At which thickness of a film with (100) faces does the minimum direct gap of Al2O3 (C2/m) reach 6.421 eV, within 0.005 eV? We answer this with HSE06@PBE calculations in GPAW. All structures come from a prior relaxation with PBEsol. We can run the calculations only at 5.7, 11.5, 17.2 and 22.9 Å.

We begin with 11.5 Å, which gives 6.369 eV. The result falls short, and a single run does not tell us which way to move. A run at 5.7 Å gives 6.149 eV. That step takes us away from the target, so we go the other way, to 17.2 Å, and obtain 6.420 eV. This lies within the tolerance, so the search stops here after three runs.